Screening crystals of four elements for a target mean nearest-neighbour distance

Using optB88-vdW in SIESTA, we calculate the mean nearest-neighbour distance of 16 crystals of four elements in sequence until one reaches 2.514 Å within 0.040 Å. The mean atomic mass of each candidate is already known and listed below.

| candidate | structure | mean atomic mass (u) |
|---|---|---|
| Zn2CdSe2S | I-4m2 | 72.20 |
| GaInAsP | Pm | 72.61 |
| Ca2H2BrCl | P4mm | 32.92 |
| YScAlN3 | P3m1 | 33.81 |
| Cs2InHgBr6 | P4/mmm | 106.07 |
| LaScAl2O6 | R32 | 33.38 |
| Ge2Bi4Te5Se3 | R3m | 132.58 |
| AlGa3AsP3 | Cm | 50.50 |
| LaYAl2O6 | P-3m1 | 37.78 |
| Mg4SiSnO8 | F-43m | 26.57 |
| GeBiSbS4 | Cm | 75.94 |
| Zn2CdSnO4 | Pm | 53.23 |
| ZrTiSe3S3 | Pm | 59.02 |
| ScAl2InN4 | Cmmm | 33.72 |
| Rb2Pt3Se2S2 | Cmmm | 108.69 |
| Ta2CuAgS6 | Cmmm | 72.57 |

Earlier results for crystals of four elements show that a higher mean atomic mass mostly goes with a larger mean nearest-neighbour distance, which guides the choice of candidates.

First, Mg4SiSnO8 is calculated, yielding 1.902 Å. Too low: the next candidate needs a higher mean atomic mass. GeBiSbS4, at 75.94 u, yields 2.694 Å. A linear estimate from the last two results places the target near a mean atomic mass of 64.72 u. The closest remaining candidate, ZrTiSe3S3 at 59.02 u, yields 2.442 Å. The last two results, joined by a straight line, point to a mean atomic mass of roughly 63.85 u. Zn2CdSe2S, with 72.20 u, is nearest among those left and returns 2.450 Å. The result falls short of the target. We turn to GaInAsP, whose mean atomic mass is higher at 72.61 u, and obtain 2.475 Å. This crystal meets the target of 2.514 Å within the tolerance, so the search stops here.